# Choice of share of As replaced by P for a target mean nearest-neighbour distance of AlAs (zinc blende)

We search for the share of As replaced by P that brings the mean nearest-neighbour distance of AlAs (zinc blende) to 2.406 Å, within 0.005 Å, using MACE-MPA-0 calculations in MACE. Results can be obtained for 0, 25, 50, 75 and 100 %, but not for intermediate or other settings.

Starting at 25 %, the result is 2.425 Å. Too high, and the direction is not yet known. A probe at 75 % gives 2.393 Å.

A straight line through the last two runs reaches the target at about 55 %. The nearest available setting, 50 %, gives 2.409 Å. With 2.409 Å at 50 %, the search ends after three runs.